The pressure that gives Mg2Sn (antifluorite) a chosen volume per atom

The target is a volume per atom of 26.138 Å³ for Mg2Sn (antifluorite), within 0.060 Å³. The setting to vary is pressure. Each run uses PBE in SIESTA. The settings at which a calculation may be performed are restricted to 0, 0.5, 1 and 2 GPa.

At 0 GPa, the first run yields 26.485 Å³. So far the result was too high. It is known that pressure lowers the volume per atom. That pointed to 1 GPa as the next setting. The run gave 25.840 Å³. A linear estimate from the last two runs points to about 0.54 GPa. The run at 0.5 GPa is the nearest possible. Its value is 26.110 Å³. The target is met within the tolerance. That ends the search after three runs.